## Reaching a set mean nearest-neighbour distance in LuGa3 (Cu3Au type) by varying the strain along [111] under uniaxial stress

Goal: find the strain along [111] under uniaxial stress at which LuGa3 (Cu3Au type) has a mean nearest-neighbour distance of 2.968 Å (±0.002 Å). All runs used optB88-vdW in VASP 6.6.1. Runs are only available at 0, +1.5, +3 and +4.5 %.

The first run, at 0 %, gives 2.978 Å. The value from the first run, at the edge of the available settings, is too high. That leaves one direction only, and +1.5 % gives 2.968 Å. That is close enough, so the search stops after two runs.